# A target density among crystals that contain niobium

The task is to find, among 8 crystals that contain niobium, one with a density of 12.3 g/cm³, give or take 0.3 g/cm³. Each candidate is calculated in turn with MACE-MPA-0 in MACE 0.3.16. The following table lists the known mean atomic mass of each candidate:

| candidate | mean atomic mass (u) |
|---|---|
| Nb2CN (Imm2) | 53.0 |
| NbWO5 (I4mm) | 51.0 |
| Na2NbBiO6 (R-3) | 44.4 |
| Ta3NbRh12 (Im-3m) | 116.9 |
| Nb2VRuO8 (Immm) | 38.8 |
| ZrNb3 (Cmmm) | 92.5 |
| ZrNb2V2N5 (Imm2) | 44.9 |
| NbRu3O8 (R-3) | 43.7 |

For crystals that contain niobium, the mean atomic mass and the density tend to rise together. Earlier results show that a higher mean atomic mass mostly means a higher density. The search follows that hint.

The first calculation is for Nb2VRuO8. It yields 5.6 g/cm³. The result is too low. The next pick is ZrNb3, with a higher mean atomic mass of 92.5 u. It returns 7.9 g/cm³. That is too low, so the next candidate should have a higher mean atomic mass. The choice is Ta3NbRh12, whose mean atomic mass is 116.9 u. It gives 13.0 g/cm³. What the search needed was a crystal with a mean atomic mass between 92.5 u and 116.9 u. Both the results so far and the rule guiding the search point to that range. Among the candidates not yet tried, none lies inside it. Ta3NbRh12 came nearest, with 13.0 g/cm³.